Here, 12 crystals that contain lithium are candidates, and the task is to find one whose effective electron mass is 0.38 mₑ, within 0.02 mₑ. Effective electron mass is calculated for each in turn with PBEsol in VASP. For the candidates, earlier calculations provide the minimum direct gap listed here.

| candidate | minimum direct gap (eV) |
|---|---|
| Li3Cl2F (I4/mmm) | 6.2 |
| LiInSn2O6 (Pmm2) | 0.9 |
| NaLi2F3 (P2/m) | 7.5 |
| Li3AgBr4 (R-3m) | 2.9 |
| Li3AgH4 (R-3m) | 1.1 |
| Li7SbO6 (R3) | 3.8 |
| LiZnSb (half-Heusler) | 0.8 |
| LiLa4AuO8 (Cmmm) | 1.7 |
| CsLiTa2O6 (Fm-3m) | 2.0 |
| BaCaLi2As2 (P-3m1) | 0.8 |
| Li2HgGeO4 (C222_1) | 1.5 |
| SrLi2MgAsPO8 (P3) | 4.4 |

Earlier results for crystals that contain lithium show that those with a larger minimum direct gap mostly have a larger effective electron mass, and this guides the choice.

The first candidate is Li7SbO6, with an effective electron mass of 0.66 mₑ. Too high. Next comes LiLa4AuO8, whose minimum direct gap is smaller at 1.7 eV, and it gives 1.26 mₑ. Against the rule of thumb, LiLa4AuO8 lies further from the target, which shows that minimum direct gap alone does not decide. The search continues. Since the result is too high, LiZnSb is chosen for its smaller minimum direct gap (0.8 eV). It gives 0.06 mₑ. A straight line through the last two results puts the target at a minimum direct gap of about 1.0 eV. Of those left, LiInSn2O6 comes nearest (0.9 eV), and it gives 0.21 mₑ. Li2HgGeO4 follows, as its minimum direct gap of 1.5 eV is larger and the last result was too low. The result is 0.38 mₑ. That value lies within the tolerance, and the search among crystals ends here after five runs.